**Biaxial strain in the (0001) plane as a means of setting the density of WS2 (P6_3/mmc)**

The aim is to find the biaxial strain in the (0001) plane at which WS2 (P6_3/mmc) has a density of 8.04 g/cm³, to within 0.03 g/cm³. Calculations were carried out with PBE+D3(BJ) in VASP. Only the following settings can be computed: -2.4, -1.2, 0, +1.2 and +2.4 %.

Starting at 0 %, the calculation returns 7.88 g/cm³.

So far the value is too low. It is known that stretching a crystal usually lowers its density. The search therefore continues with −2.4 %, and the result is 8.21 g/cm³.

According to a straight line through the last two values, the target should be met at roughly −1.2 %. The run at −1.2 %, the nearest setting available, gives 8.04 g/cm³.

This value meets the target within the tolerance, and the search is therefore complete.